Runs at different values of the biaxial strain in the (10-10) plane were performed with Stillinger-Weber in LAMMPS 22 Jul 2025 in order to bring the maximum zone-centre phonon frequency without LO shift of ZnS (P6_3mc) to 484.44 cm⁻¹, within 0.50 cm⁻¹. Only the settings -3.6, -2.4, -1.2 and 0 % could be sampled in the runs.

Starting at −1.2 %, the calculation yields 478.05 cm⁻¹.

This value is too low. Since a single run does not show in which direction the setting must be changed, a second calculation is performed at −3.6 %, which gives 484.20 cm⁻¹. This result meets the target within the tolerance. The search was accordingly concluded, two runs having been made in all.